The question is which of 8 crystals of space group P3m1 that contain palladium has an elastic constant C44 of 51.15 GPa, within 2.00 GPa. To answer it, the elastic constant C44 is calculated with SevenNet-l3i5 in SevenNet 0.13.0, one candidate after the other.

The table lists the formation energy of each candidate, taken from earlier calculations.

```
candidate	formation energy (eV/atom)
InAu2Pd	-0.1176
Co3Ni2Pd5	0.0726
In3Ni2Cu3Pd4	-0.2127
InAuPdSn	-0.3681
Al3Ni2Cu3Pd4	-0.4300
GaAuPdSn	-0.3461
Fe3Co10Pd	0.0848
AuPdSnSb	-0.3104
```

Earlier results indicate that, for crystals of space group P3m1 that contain palladium, the elastic constant C44 is mostly higher where the formation energy is higher. The choice of candidates follows this pattern. The search begins with In3Ni2Cu3Pd4. Its elastic constant C44 is 7.22 GPa. This is too low, so a crystal with a higher formation energy is tried next: Fe3Co10Pd, whose formation energy is 0.0848 eV/atom. It gives 88.48 GPa. Too high. A lower formation energy should help, so InAu2Pd (-0.1176 eV/atom) comes next and yields 32.50 GPa. The result lies below the target. The next candidate therefore has a higher formation energy: Co3Ni2Pd5, at 0.0726 eV/atom, which gives 50.51 GPa. This is the crystal that was sought, and no further candidates need to be checked.